### Tuning the strain normal to the plane of Nb2P5 (Pnma) by biaxial strain in the (001) plane

Target: strain normal to the plane of Nb2P5 (Pnma) equal to 0.220 % ± 0.050 %, varying the biaxial strain in the (001) plane. Method: PBE, run in GPAW 26.7.0. The set of permitted settings is restricted to -1, -0.5, +0.5 and +1 %.

Run 1: at +0.5 %, result -0.238 %. The setting -1 % is chosen next, since the value so far is too low and a crystal that is stretched in a plane usually gets thinner across it. The calculation at -1 % gives 0.512 %. The linear estimate based on the last two runs is -0.42 %. At -0.5 %, the nearest setting available, the result is 0.248 %. The tolerance is met, and no further runs are needed. The search took three runs.

The table gives every run in order of execution.

```
strain (%)  normal strain (%)
0.5                    -0.238
-1                      0.512
-0.5                    0.248
```